Take 12 crystals that contain hafnium. We look for a minimum direct gap of 3.79 eV, with a tolerance of 0.10 eV. We calculate one crystal after another with optB88-vdW in CP2K. For each candidate, the mean atomic mass is already known. Here it is:

```json
[
  {"candidate": "Hf5Se8S2", "structure": "P-3m1", "mean atomic mass (u)": 105.9},
  {"candidate": "HfPdSn", "structure": "half-Heusler", "mean atomic mass (u)": 134.5},
  {"candidate": "ZrHfS4", "structure": "C2/m", "mean atomic mass (u)": 66.3},
  {"candidate": "ZrHf3O8", "structure": "Amm2", "mean atomic mass (u)": 62.9},
  {"candidate": "ZrHf2S6", "structure": "R-3", "mean atomic mass (u)": 71.2},
  {"candidate": "BaCaZrHfO6", "structure": "Pmmm", "mean atomic mass (u)": 54.3},
  {"candidate": "HfSi2N4", "structure": "P2_1/m", "mean atomic mass (u)": 41.5},
  {"candidate": "Hf2Se3S", "structure": "P3m1", "mean atomic mass (u)": 104.3},
  {"candidate": "HfGeN2", "structure": "R-3m", "mean atomic mass (u)": 69.8},
  {"candidate": "HfO2", "structure": "P4_2/nmc", "mean atomic mass (u)": 70.2},
  {"candidate": "SrCaHf2O6", "structure": "P4/mmm", "mean atomic mass (u)": 58.1},
  {"candidate": "BaSrZrHfO6", "structure": "Pmmm", "mean atomic mass (u)": 59.1}
]
```

We can lean on earlier results for crystals that contain hafnium. In those, the minimum direct gap is mostly smaller where the mean atomic mass is higher. So we pick candidates with that in mind.

The search begins with HfO2. Its minimum direct gap is 4.91 eV. The value is above the target. Next comes a crystal with a higher mean atomic mass: Hf2Se3S, at 104.3 u. Its result is 1.32 eV. Fit a line through the two latest results. It suggests a mean atomic mass of roughly 80.8 u. Among the rest, ZrHf2S6 is closest with 71.2 u. That gives 1.54 eV. Look at the window first. By our rule and the results, the mean atomic mass we want sits between 70.2 u and 71.2 u. Now look at what is left to try. Nothing untried lands between those two values. The nearest result came from HfO2, with 4.91 eV.